### The band gap of films with (100) faces and the search for a target value

We want to find which of 10 films with (100) faces has a band gap of 1.10 eV, within 0.10 eV. We calculate the band gap for one candidate at a time with PBEsol in VASP 6.6.1. The following table shows the mean nearest-neighbour distance of the candidates, which earlier calculations provide.

\begin{tabular}{lrrr}
\hline
candidate & crystal structure & film & mean nearest-neighbour distance (Å) \\
\hline
In5As2P3(100) & I-4m2 & 8.4 Å & 2.55 \\
Al2Ga2InP5(100) & Imm2 & 7.8 Å & 2.36 \\
AlIn2As3(100) & I-4m2 & 4.2 Å & 2.51 \\
BaNi2As2(100) & I4/mmm & 8.2 Å & 2.49 \\
MgSc2Ga2(100) & P4/mbm & 7.2 Å & 2.76 \\
TiSiO4(100) & Cmmm & 6.2 Å & 1.75 \\
TaNO(100) & C2/m & 12.4 Å & 1.93 \\
ZrHfO4(100) & P2\_1 & 15.1 Å & 2.06 \\
TiGaSb(100) & Fdd2 & 5.3 Å & 2.60 \\
MgHg4Te5(100) & I-4m2 & 9.2 Å & 2.76 \\
\hline
\end{tabular}

Earlier results for films with (100) faces show that those with a larger mean nearest-neighbour distance mostly have a smaller band gap. I use this to guide the choice. For the first candidate, TaNO(100), we obtain 2.19 eV. With the result above the target, we turn to a larger mean nearest-neighbour distance. The candidate Al2Ga2InP5(100) has a mean nearest-neighbour distance of 2.36 Å and gives 1.04 eV. The search stops here, after two runs, because this crystal meets the target closely enough.